# Screening of films that contain antimony for a target ionisation energy

Which of 15 films that contain antimony has an ionisation energy of 4.913 eV, within 0.030 eV? Candidates were calculated one at a time using PBE in CP2K. The structures were not relaxed in these runs. They had been relaxed earlier with PBEsol. Previously calculated band gaps of the candidates are listed below.

```
candidate          crystal structure    film  band gap (eV)
Bi2Sb2Te5Se(010)                  Cm   8.6 Å          0.603
CdSnSb2(11-20)                   R3m   4.6 Å          0.737
Ga3SbAs2(100)                  I-4m2  10.3 Å          0.541
Ga3Sb2As(11-20)                 P3m1   8.5 Å          0.692
Al3Ga2Sb5(100)                    C2  14.5 Å          0.388
ZnSb(010)                       Pbca   3.8 Å          0.949
Sc2Sb2Te5Se(010)                  Cm   8.0 Å          0.332
B3BiSbAs(11-20)                 P3m1   7.3 Å          0.299
Al4GaSbAs4(11-20)                R3m   4.1 Å          1.727
Al6SbAs3P2(10-10)               P31m   6.0 Å          0.871
InSb(110)                zinc blende  11.5 Å          0.598
LaSbO4(010)                     Pbcn   6.5 Å          2.620
In2SbP(11-20)                   P3m1   6.6 Å          0.673
VSbTe4(100)                   Pmn2_1   3.6 Å          0.608
Ir2SbAsS2(001)                  P2_1  17.7 Å          0.461
```

Previous results for films that contain antimony had shown that a larger band gap was mostly accompanied by a higher ionisation energy, and the next pick was based on this. The initial candidate, Al6SbAs3P2(10-10), yielded an ionisation energy of 5.300 eV. Since the value exceeded the target, B3BiSbAs(11-20) was chosen for its smaller band gap of 0.299 eV. The result was 4.572 eV. Drawing a straight line through the last two points gave a band gap of about 0.567 eV. Ga3SbAs2(100), with 0.541 eV, was nearest among those left and yielded 4.594 eV. Since the value fell short of the target, CdSnSb2(11-20) was chosen for its larger band gap of 0.737 eV. The result was 4.911 eV. The requirement was met, and no further crystals were examined.